## How to tune the minimum optical phonon frequency of HSeC2 (C2/c) through the pressure

Here we search for the pressure that gives HSeC2 (C2/c) a minimum optical phonon frequency of 50.58 cm⁻¹, to within 0.70 cm⁻¹. The calculations are done with rVV10, using the unnamed plane-wave code. It helps to know from the start that runs are possible only at 0, 2, 4, 6 and 8 GPa and at no setting in between.

The search starts at 0 GPa, where the result is 30.63 cm⁻¹. A value that is too low at an extreme setting narrows the search a good deal: only the settings on one side are left. Following this, we move on to 2 GPa. The calculation gives 44.37 cm⁻¹. The last step went the right way but not far enough, so the next run is at 4 GPa, further on. It gives 48.43 cm⁻¹.

We are closer now, though not yet there. Continuing the same way to 6 GPa gives 50.77 cm⁻¹. We have reached 50.58 cm⁻¹ within the tolerance, and the search ends here. Interpolating between our results, we find that the value would be exactly 50.58 cm⁻¹ at about 5.84 GPa.